**The defect formation energy across aluminium vacancies: a search for a set value**

The task is to find which of 16 aluminium vacancies has a defect formation energy of 2.888 eV, within 0.200 eV. The defect formation energy is calculated for one candidate at a time with PBEsol in VASP. Earlier calculations give the following values of outward shift of the neighbours for the candidates.

```
candidate    crystal structure                                                                 defect  mean outward shift of neighbours (Å)
Al4Cu                     Immm                   Al vacancy (next to 8 Al and 4 Cu), cell of 34 atoms                                 -0.07
Al3In3Sb5As                 Pm                            Al vacancy (next to 4 Sb), cell of 23 atoms                                 -0.32
Al4PN3                    P3m1                             Al vacancy (site 3 of 4), cell of 31 atoms                                  0.14
Al4GaN5                    R3m                             Al vacancy (site 2 of 4), cell of 39 atoms                                  0.24
Al2O3                      R3m                             Al vacancy (5-fold site), cell of 34 atoms                                  0.05
Al7GaAs8                  C2/m                             Al vacancy (site 4 of 4), cell of 31 atoms                                  0.03
AlInAs2                  P-4m2                                           Al vacancy, cell of 31 atoms                                 -0.27
Al2Ru                   P4/mmm                                           Al vacancy, cell of 23 atoms                                 -0.05
Al2In2AsP3                  Pm                    Al vacancy (next to 1 As and 3 P), cell of 31 atoms                                 -0.56
AlBN2                      R3m                                           Al vacancy, cell of 27 atoms                                  0.02
TiTa2NbAl12               Pmmm                             Al vacancy (site 5 of 6), cell of 31 atoms                                 -0.03
Ti4AlCdC2                P-6m2                                           Al vacancy, cell of 31 atoms                                  0.00
ScAlN2                    Cmmm  Al vacancy, +1.6% biaxial strain in the (110) plane, cell of 31 atoms                                  0.22
AlSb               zinc blende                                           Al vacancy, cell of 31 atoms                                 -0.29
ScAlAg2                Heusler                                           Al vacancy, cell of 31 atoms                                  0.00
Al2B3N5                     Cm                             Al vacancy (site 2 of 2), cell of 29 atoms                                  0.04
```

Earlier results show that for aluminium vacancies the defect formation energy is mostly higher when the outward shift of the neighbours is larger. The choice of candidates follows this trend.

The first candidate is the Al vacancy in Al4PN3, with a calculated defect formation energy of 4.702 eV. The result is too high. The next candidate therefore has a smaller outward shift of the neighbours: the Al vacancy in TiTa2NbAl12, at -0.03 Å, which gives 2.350 eV. This is below the target, so a crystal with a larger outward shift of the neighbours is taken next: the Al vacancy in AlBN2, with an outward shift of the neighbours of 0.02 Å. It gives 7.574 eV. This is above the target, so a crystal with a smaller outward shift of the neighbours is taken next: the Al vacancy in Ti4AlCdC2, with an outward shift of the neighbours of 0.00 Å. It gives 2.991 eV. The value is within the tolerance of the target, so this is the crystal that was looked for, and four runs were needed.